The task for Li2O (antifluorite) is to find the biaxial strain in the (001) plane that brings its in-plane stress to -2.47 GPa, within 0.50 GPa, using PBEsol calculations in VASP 6.6.1. We can run at -2, -1, +1 and +2 %, with nothing in between.

A first run is made at +2 % and gives 4.23 GPa. Because more stretching needs more tensile stress, a value that is too high means stepping toward -1 %. Result: -2.35 GPa. Close enough to -2.47 GPa. Done after two runs.